We want the biaxial strain in the (0001) plane at which the volume per atom of MgZnSe2 (P6_3mc) comes to 25.2 Å³, give or take 0.1 Å³. Calculations with PBE in VASP should tell us. The settings available for runs are 0, +1.2, +2.4 and +3.6 %, and only those.

Our first run is at +3.6 %. It comes out at 26.4 Å³. So far the result is too high. We know that stretching a crystal usually gives it more volume, so that points to +1.2 % as the next setting. It gives 25.6 Å³. The straight line through the two most recent runs hits the target around 0.0 %. At 0 %, the nearest available setting, we get 25.3 Å³. That is inside the tolerance, so the search stops here after three runs.